We now ask which of 11 crystals that contain gallium has a band gap of 2.8 eV, within 0.2 eV. The band gap is calculated with SCAN in VASP 6.6.1, one candidate at a time. Before these calculations, the structures were relaxed with a different method, PBE. The following table shows the mean atomic mass for all candidates, taken as known.

| candidate | structure | mean atomic mass (u) |
|---|---|---|
| VGaO4 | Cmmm | 30.8 |
| YGaN2 | Pmc2_1 | 46.7 |
| AlGaN2O8 | C2 | 21.1 |
| MnGa | CsCl type | 62.3 |
| V3Ga | Cmmm | 55.6 |
| Ga3Sb2As | P3m1 | 87.9 |
| ScGaO3 | R3c | 32.5 |
| Al4Ga3InN8 | P-4 | 34.0 |
| Sc4GaN5 | I4/mmm | 32.0 |
| GaIn2SbP2 | I4mm | 80.5 |
| Ga3InB4O12 | R32 | 28.0 |

The choice is guided by what earlier results show for crystals that contain gallium. Within this group, a higher mean atomic mass mostly comes with a smaller band gap. We begin with V3Ga, which gives 0.0 eV. That lies below the target, so we look for a lower mean atomic mass. The choice is AlGaN2O8, whose mean atomic mass is 21.1 u, and the result is 4.8 eV. A linear estimate gives a mean atomic mass of about 35.5 u. Among the remaining candidates, Al4Ga3InN8 comes closest at 34.0 u. It gives 2.7 eV. That matches the target of 2.8 eV, so this is the crystal we wanted, and the search is complete after three runs.